# Finding a target maximum atomic spin moment among crystals with the spinel structure that contain oxygen

The task is to find, among 13 crystals with the spinel structure that contain oxygen, one whose maximum atomic spin moment is 1.035 μB within 0.100 μB. The maximum atomic spin moment comes from PBE calculations in Quantum ESPRESSO 7.5, run for one candidate at a time.

Earlier calculations give the volume per atom for every candidate, listed below.

| candidate | volume per atom (Å³) |
|---|---|
| AlNi2O4 | 9.7 |
| LiV2O4 | 10.1 |
| MnGa2O4 | 11.1 |
| FeAl2O4 | 9.9 |
| Fe2SiO4 | 10.1 |
| MnIn2O4 | 13.5 |
| MnCr2O4 | 10.8 |
| HfFe2O4 | 12.0 |
| MgNi2O4 | 10.2 |
| MgCr2O4 | 10.7 |
| Al2CuO4 | 9.7 |
| MnAl2O4 | 10.1 |
| ZnNi2O4 | 10.1 |

In earlier results for crystals with the spinel structure that contain oxygen, the volume per atom and the maximum atomic spin moment mostly rise together. A larger volume per atom therefore points to a larger maximum atomic spin moment, and that guides the choice.

For Al2CuO4, the first candidate, the result is 0.626 μB. The result is below the target, so I moved to a crystal with a larger volume per atom, namely LiV2O4 at 10.1 Å³. It gives 1.083 μB. With this result inside the tolerance, the search is complete after two runs.